The aim is a shear modulus of 106.7 GPa for InAs (zinc blende), within 4.0 GPa, and the setting to vary is the share of In replaced by B. Each run is a PET-OMAD-S calculation in UPET 0.3.1. For this question I work with the settings 0, 25, 50, 75 and 100 % only, because those are the ones at which a run can be done.

My first calculation is at 50 %. It gives 35.8 GPa. That is too low, and a single run does not tell me which way to go, so I try 25 % next. This gives 32.1 GPa. The last step went the wrong way, so I try 100 %, on the other side. It gives 107.7 GPa. That is within the tolerance, so I stop here.